The search concerns which of 12 crystals of two elements has a band gap of 2.20 eV to within 0.10 eV. Candidates are evaluated one by one using PBE0 in the unnamed plane-wave code. All calculations were carried out on structures previously relaxed with PBE. For every candidate, the mean atomic mass is already available and is listed below.

| candidate | mean atomic mass (u) |
|---|---|
| MgSe (rock salt) | 51.64 |
| TiO2 (rutile) | 26.62 |
| MgS (rock salt) | 28.18 |
| MnS (R-3m) | 43.50 |
| CdS (P6_3mc) | 72.23 |
| HgS (P6_3mc) | 116.33 |
| MgS2 (R-3m) | 29.48 |
| ZnS (P6_3mc) | 48.72 |
| GeC (R-3m) | 42.32 |
| ZnTe (P6_222) | 96.49 |
| SiSn (R3m) | 73.40 |
| SnC (P6_3mc) | 65.36 |

In previous results for crystals of two elements, the mean atomic mass and the band gap tend to move in opposite directions, so a higher mean atomic mass is taken to indicate a smaller band gap when candidates are selected.

Calculation of the first candidate, MgS2, gives 2.75 eV.

The result lies above the target, and the next candidate is therefore MnS, whose mean atomic mass is higher at 43.50 u. A value of 3.58 eV is obtained.

Contrary to expectation, the result for MnS departs further from the target. The mean atomic mass thus provides only a partial guide, and the search goes on. A higher mean atomic mass is sought next because the value is too high, and SiSn, with a mean atomic mass of 73.40 u, gives 1.51 eV.

Taking a straight line through the preceding two results, a mean atomic mass near 63.43 u is predicted. Among the remaining crystals, SnC (65.36 u) is nearest and yields 2.18 eV.

With this value, the target of 2.20 eV is reached, and this crystal was taken as the answer after four runs.